Determination of the share of Sn replaced by Pb yielding a specified lattice parameter b for SiGe2Sn (Cm)

A lattice parameter b of 4.086 Å, within 0.002 Å, was sought for SiGe2Sn (Cm) by varying the share of Sn replaced by Pb. All runs were performed with LDA in CP2K 2026.2. Only the values 0, 33.3, 66.7 and 100 % can be sampled in the calculations.

At 0 %, the first calculation yielded 4.060 Å. Since the first run, at the outermost setting, gave too low a value, only one direction was left open. Accordingly, 66.7 % was examined next, and 4.085 Å was obtained. The target of 4.086 Å was thus met within the tolerance, and no further runs were made.